## Finding a target volume per atom among crystals that contain cobalt

Among 10 crystals that contain cobalt, a volume per atom of 9.5 Å³ (tolerance 0.2 Å³) is sought. Each candidate is calculated in turn with PBE using VASP 6.6.1.

The following table gives the known mean atomic mass of every candidate.

```
candidate               mean atomic mass (u)
Co2PdPt (P4/mmm)                      104.84
FeCoNi2 (P4/mmm)                       58.04
Ta3Co3C (Fd-3m)                       104.52
BaCo6Ni3As5 (P6_3/mmc)                 69.44
DyCoHg3 (Pm-3m)                       164.64
SmCo6Sn6 (P6/mmm)                      93.56
Fe2CoNi2 (I4/mmm)                      57.60
Pr2Ga2Co15 (R-3m)                      68.70
AlCo3B2 (P6_422)                       37.57
MnCoPd3Pt3 (Pmm2)                     127.30
```

Earlier results for crystals that contain cobalt show that those with a higher mean atomic mass mostly have a larger volume per atom. This guides the choice.

The search starts with DyCoHg3, which gives 21.3 Å³. The result exceeds the target. Next is a crystal with a lower mean atomic mass, AlCo3B2 (37.57 u), which gives 9.5 Å³. The target value 9.5 Å³ is met by this crystal, and the search stops.